# Screening crystals of three elements for a given maximum zone-centre phonon frequency without LO shift

The search covers 9 crystals of three elements, with the goal of a maximum zone-centre phonon frequency without LO shift of 232.13 cm⁻¹ to within 20.00 cm⁻¹. Candidates are calculated one by one with PBE+D3 as implemented in SIESTA 5.4.2.

The following table gives the known mean atomic mass of every candidate.

```
candidate  structure  mean atomic mass (u)
GaBiO3          R-3c                  65.3
GaInS2         P-6m2                  62.2
Ga4Se3S         P3m1                  68.5
LiAgO         I4/mmm                  43.6
InAgI4          P2/m                 121.7
Al2PN            R3m                  24.7
CdSnO3           R32                  55.8
CsRbF2        P4/mmm                  64.1
Zn7Se2S5       I-4m2                  55.4
```

In earlier results for crystals of three elements, those with a higher mean atomic mass mostly had a lower maximum zone-centre phonon frequency without LO shift. The search relies on this trend when choosing candidates.

For the first candidate, Al2PN, the calculated maximum zone-centre phonon frequency without LO shift is 639.79 cm⁻¹.

Since the result is above the target, a crystal with a higher mean atomic mass is chosen next. This is Ga4Se3S, whose mean atomic mass is 68.5 u, and its result is 325.92 cm⁻¹.

Because the last result is too high, the search moves to a crystal with a higher mean atomic mass, namely InAgI4 (121.7 u). The result is 153.34 cm⁻¹.

The interval from 68.5 u to 121.7 u is where, according to the results and the guiding rule, the mean atomic mass of the wanted crystal should lie. None of the candidates not yet computed falls inside it, and the search therefore ended without a result. Its closest approach was InAgI4, at 153.34 cm⁻¹.